### Finding the pressure that gives MgGeAs2 (I-42d) a wanted mean nearest-neighbour distance

Here we search for the pressure that gives MgGeAs2 (I-42d) a mean nearest-neighbour distance of 2.463 Å, within 0.002 Å, using LDA in VASP 6.6.1. Keep in mind that runs can be done at 0, 1.5, 3 and 4.5 GPa and nowhere in between.

Start with 4.5 GPa: the result is 2.415 Å. So far the result is too low. We know that pressure usually brings the atoms closer together, so we move to 3 GPa and get 2.430 Å. Draw a straight line through the last two results: it hits the target near -0.3 GPa. The nearest setting we can use is 0 GPa, and it gives 2.464 Å. That is close enough to 2.463 Å, so we stop.